## Selecting from point defects in crystals that contain arsenic by change in volume per atom

Among 14 point defects in crystals that contain arsenic, which one has a change in volume per atom of 1.24 %, within 0.30 %? To answer this, we calculate the change in volume per atom with PBE in VASP, one candidate after another.

We begin with known results. Earlier calculations provide the distance to the site's neighbours of each candidate, as listed below.

| candidate | crystal structure | defect | mean distance to neighbours (Å) |
|---|---|---|---|
| Ga3SbAs2 | P3m1 | 8.33% Pb | 2.8188 |
| AlGa2InAs4 | R3m | N-doped, cell of 32 atoms | 2.1384 |
| Ga3AlAs4 | Amm2 | P-doped, cell of 32 atoms | 2.4144 |
| Al6GaAs7 | R3m | Pb-doped, cell of 42 atoms | 2.7910 |
| KMgAs | P4/nmm | Bi-doped, cell of 24 atoms | 2.9731 |
| NbAsP | C2/m | 25% W | 2.6520 |
| BAs | wurtzite | Te-doped, cell of 36 atoms | 2.2482 |
| Al2Ga2BiAs3 | Pm | P-doped, cell of 32 atoms | 2.4479 |
| Al2AsP | R3m | Sn-doped, cell of 32 atoms | 2.6080 |
| GaAl3As4 | P-4m2 | Zn-doped, cell of 32 atoms | 2.4795 |
| ZnGeAs2 | I-42d | 25% Cu | 2.3850 |
| Ga2In2SbAs3 | Amm2 | 25% Pb | 2.8231 |
| In5As2P3 | Imm2 | 10% Zn | 2.4688 |
| SrPd2AsP | P4mm | 25% K | 3.3683 |

For point defects in crystals that contain arsenic, earlier results indicate that the distance to the site's neighbours and the change in volume per atom tend to rise together. This informs which candidate to try. The starting candidate is Ga3SbAs2 with 8.33% Pb. The value obtained is 3.81 %. This is too high. The next candidate should have a smaller distance to the site's neighbours. We take Zn-doped GaAl3As4, with a distance to the site's neighbours of 2.4795 Å. It gives -0.13 %. Drawing a straight line through the last two points, we expect the target at a distance to the site's neighbours of roughly 2.5975 Å. We take Sn-doped Al2AsP (2.6080 Å), the nearest remaining. The result is 1.24 %. With this result the target is met. The search ends here.